The target is a formation energy of -0.307 eV/atom, with a tolerance of 0.040 eV/atom, and the candidates are 9 crystals that contain germanium. Their formation energy is calculated individually with MACE-MPA-0 in MACE.

Earlier calculations provide the volume per atom for all candidates. These values are collected below.

\begin{tabular}{lr}
\hline
candidate & volume per atom (Å³) \\
\hline
Co2Ni2SiGe3 (Pm) & 13.06 \\
CdAu2GeSe4 (Amm2) & 27.45 \\
Ta3CoPd2Ge3 (Amm2) & 15.31 \\
Si2GeSnC2 (Imm2) & 15.24 \\
HfSiGeSnO8 (Pmmm) & 10.89 \\
Si11GeSn2C2 (Cm) & 19.07 \\
HfSi4GeN8 (I-4) & 10.99 \\
Ni2Ir5Si2Ge2 (P3m1) & 14.07 \\
Ge2BiSbSe5 (Cm) & 28.96 \\
\hline
\end{tabular}

Within crystals that contain germanium, those with a larger volume per atom have in earlier results mostly shown a higher formation energy. The next candidate is chosen with this in mind.

The first calculation, for Ni2Ir5Si2Ge2, yields a formation energy of -0.261 eV/atom. Too high a result calls for a smaller volume per atom. The candidate Co2Ni2SiGe3, at 13.06 Å³, gives -0.333 eV/atom. The crystal thus meets the target of -0.307 eV/atom, and no further candidate is examined.